## Searching crystals that contain lithium for a target formation energy

To find which of 13 crystals that contain lithium reaches a formation energy of -1.8682 eV/atom within 0.0700 eV/atom, the candidates are calculated one after another with VASP 6.6.1 at the PBE level.

The table below lists the mean nearest-neighbour distance of each candidate, taken from earlier calculations.

```
candidate      structure  mean nearest-neighbour distance (Å)
Na2LiGa3Se3S3       P31m                               2.6117
Li3AsO4           Pmn2_1                               1.8175
LiFePO4              R-3                               1.6671
LiPdPt6           P4/mmm                               2.7364
Li2LaCd          Heusler                               3.1206
Li6CdO4         P4_2/nmc                               1.9628
Li6TeC             P-6m2                               2.2425
Li2MgSb           P4/mmm                               3.0173
Li8TaO6              R-3                               1.9362
NaLi2Rh3O6          C2/m                               2.1026
LiFeO2               R3m                               2.0678
LiAg3Rh2O6          C2/m                               2.0399
Li2MgSiGe2           R3m                               2.5583
```

Among crystals that contain lithium, earlier results indicate that a larger mean nearest-neighbour distance mostly goes together with a higher formation energy, which served as a guide in selecting the next candidate.

The search starts with LiAg3Rh2O6, for which the calculation gives -0.7462 eV/atom. Because the last value is too high, LiFePO4 is chosen next for its smaller mean nearest-neighbour distance of 1.6671 Å, yielding -1.8867 eV/atom. The crystal thus satisfies the requirement, and the search concluded after two runs.